Search among crystals that contain sodium for a crystal with a given refractive index at 589 nm with excitons

The aim is to find, among 9 crystals that contain sodium, a crystal whose refractive index at 589 nm with excitons is within 0.03 of 2.33. Each candidate is calculated in turn with G0W0+BSE in VASP. All crystal structures were relaxed beforehand with HSE06. The mean atomic mass of each candidate is already known:

| candidate | structure | mean atomic mass (u) |
|---|---|---|
| Na3LiC2O6 | P-6m2 | 16.3 |
| NaNbO3 | cubic perovskite | 32.8 |
| Na2BH4ClO4 | P4/nmm | 13.4 |
| NaLiCO3 | P6_3/mmc | 15.0 |
| NaLi3C2O6 | P-3m1 | 13.7 |
| Na4InBH8Cl2O8 | P-4m2 | 17.7 |
| NaTaO3 | R3c | 50.4 |
| Na2InH4BrO4 | P4/nmm | 25.7 |
| Na2InH4ClO4 | P4/nmm | 22.0 |

Earlier results for crystals that contain sodium show that those with a higher mean atomic mass mostly have a higher refractive index at 589 nm with excitons, which guides the choice.

First, Na2BH4ClO4 is calculated, giving 1.55. Being too low, the result calls for a higher mean atomic mass. NaTaO3, with 50.4 u, gives 2.35. This result is within tolerance of the target, so this is the crystal sought.